## What biaxial strain in the (001) plane gives Ge4SN4O (Cm) the density we want?

At which biaxial strain in the (001) plane does the density of Ge4SN4O (Cm) reach 4.648 g/cm³, give or take 0.010 g/cm³? Calculations with MACE-MPA-0 in MACE 0.3.16 can answer that. Only -3, -2, -1 and 0 % are available as settings for the runs.

The search opens at -2 %, with a result of 4.569 g/cm³. The value so far is too low. Since stretching a crystal usually lowers its density, the next setting to try is -3 %, which gives 4.643 g/cm³. This is close enough to the target of 4.648 g/cm³, and the search stops.